## Finding a crystal with a wanted formation energy among crystals of space group C222 that contain silicon

Among 11 crystals of space group C222 that contain silicon, one with a formation energy of -0.702 eV/atom, within 0.100 eV/atom, is sought. Candidates are calculated one at a time with SevenNet-l3i5 in SevenNet 0.13.0. The table lists the mean nearest-neighbour distance for each candidate, taken from earlier calculations.

| candidate | mean nearest-neighbour distance (Å) |
|---|---|
| ZrSi2O6 | 1.67 |
| HfTi3Si8 | 2.57 |
| ZrHf3Si8 | 2.67 |
| HfSi2O6 | 1.66 |
| ZrHfSi2O8 | 1.85 |
| Ta3Si2Ge4 | 2.62 |
| HfSi2GeO8 | 1.83 |
| TiSi2O6 | 1.65 |
| W2MoSi6 | 2.56 |
| Hf2CoNi3Si4 | 2.38 |
| Hf2SiGeO8 | 1.88 |

The choice rests on earlier results for crystals of space group C222 that contain silicon, in which a larger mean nearest-neighbour distance mostly comes with a higher formation energy.

The first calculation, for HfSi2GeO8, gives -2.420 eV/atom.

That lies below the target. Choosing a larger mean nearest-neighbour distance leads to Hf2CoNi3Si4, at 2.38 Å, which gives -0.771 eV/atom.

It is therefore the crystal that was sought, and no further candidates need checking.